At which pressure does the change in volume per atom of HfO2 (Pca2_1) come to -3.10 %, within 0.20 %? This was determined from MACE-MPA-0 calculations in MACE. Only a fixed set of settings can be used for the runs, namely 2.5, 5, 7.5 and 10 GPa.

The first run, at 5 GPa, gives -2.23 %. This is too high, and from one run the direction to go is not known, so a second run is made at 2.5 GPa. It gives -1.16 %. The linear estimate based on the last two points is about 7.0 GPa. Since 7.5 GPa is the nearest setting that can be used, it was run next and yields -3.23 %. This falls within the tolerance, so the search is complete after three runs.